### Searching crystals that contain sulfur for a target Young's modulus

Among 11 crystals that contain sulfur, we search for a Young's modulus of 133 GPa, with a tolerance of 3 GPa. The Young's modulus is calculated for one candidate after another, with SevenNet-0 in SevenNet.

Below is the formation energy of each candidate. These numbers are from earlier calculations.

| candidate | structure | formation energy (eV/atom) |
|---|---|---|
| CdSnS3 | R32 | -0.385 |
| GaInS3 | P6_3/mmc | -0.493 |
| Ga4Ge2SeS | I-4 | -0.304 |
| MgCd3Se2S2 | Amm2 | -0.804 |
| Mg3CdTe2S2 | Cmm2 | -0.982 |
| Mg3Zn2CdSe3S3 | P31m | -1.033 |
| Mg3ZnS4 | Pm-3m | -1.185 |
| Sn2Te2SeS | C2/m | -0.248 |
| Li4Ag4SO3 | Imm2 | -0.896 |
| GeSnSeS3 | Ima2 | -0.296 |
| Hf2SN2 | P-3m1 | -1.805 |

The choice was guided by earlier results for crystals that contain sulfur. In that group, those with a higher formation energy mostly have a lower Young's modulus.

Our first candidate is Sn2Te2SeS, with a calculated Young's modulus of 21 GPa. Since the result is too low, we look for a lower formation energy. Mg3ZnS4 has -1.185 eV/atom. Its result is 93 GPa. The last two results give a linear estimate of about -1.706 eV/atom for the formation energy. Among those left, Hf2SN2 is nearest, at -1.805 eV/atom. It gives 133 GPa. It meets the target within the tolerance. The search needed three runs to find this crystal.